# Adjusting the biaxial strain in the (001) plane to obtain a chosen density for Si6GeC (Pm)

At which biaxial strain in the (001) plane does the density of Si6GeC (Pm) come to 2.95 g/cm³, within 0.01 g/cm³? This question is answered here with SevenNet-l3i5 calculations in SevenNet 0.13.0. Only the settings -4.5, -3, -1.5 and 0 % were available for the runs.

A first run was made at 0 % and gave 2.90 g/cm³. Physics gives a clear hint here: stretching a crystal usually lowers its density. With the value too low, the next setting to try was -3 %, and it produced 3.00 g/cm³.

A straight line through the last two runs reaches the target at about -1.5 %, so the next run was made at the nearest available setting, -1.5 %, which gives 2.95 g/cm³. This meets the target of 2.95 g/cm³ within the tolerance, which brought the search to an end.